### Which pressure gives ZrHfO4 (P-4m2) the volume per atom we want?

For ZrHfO4 (P-4m2), which pressure gives a volume per atom of 10.438 Å³, within 0.030 Å³? I find out by running PBEsol calculations in Quantum ESPRESSO. Runs are available at 0, 3, 6, 9 and 12 GPa and at no other setting.

I begin with 0 GPa, which yields 10.940 Å³. With the value too high, I look at what we know: pressure lowers the volume per atom. This points me to 3 GPa, and that run gives 10.777 Å³. A straight line through the last two runs reaches the target at about 9.2 GPa. The nearest setting available is 9 GPa, and it gives 10.491 Å³. I moved in the right direction but fell short, so the next run is at 12 GPa, further on. It gives 10.365 Å³. The target of 10.438 Å³ falls between the results of the neighbouring settings 9 GPa and 12 GPa, and neither lies within the tolerance. So I end without a match and note 9 GPa as the closest, with 10.491 Å³. Drawing a straight line between the two results, I estimate about 10.3 GPa.